For BN (zinc blende), the share of N replaced by P was sought at which the density equalled 3.21 g/cm³ to within 0.03 g/cm³. The density was calculated with PBEsol using Quantum ESPRESSO. Only the settings 0, 25, 50, 75 and 100 % were accessible to the calculations.

Starting at 75 %, the calculation gave a value of 3.11 g/cm³. The value was below the target. To establish the direction of change, a second run was made at 50 %, and it gave 3.21 g/cm³. The value was within the tolerance, so the search concluded after two runs.